Wanted is the biaxial strain in the (010) plane at which the minimum direct gap of Ga5As2P3 (C2) comes to 2.27 eV, give or take 0.01 eV. The answer comes from calculations with HSE06@PBE in GPAW 26.7.0. All calculations start from structures relaxed with r2SCAN. Results can be obtained at -3, -2, -1 and 0 % only.

At 0 %, the first calculation gives 2.09 eV. At the extreme setting of the first run, the value is too low. This leaves settings on one side only. The search moves to -2 %. It gives 2.22 eV.

A linear estimate from the last two runs puts the target at about -2.8 %. The closest setting on offer is -3 %. It gives 2.27 eV. This lies within the tolerance. The search ends after three runs.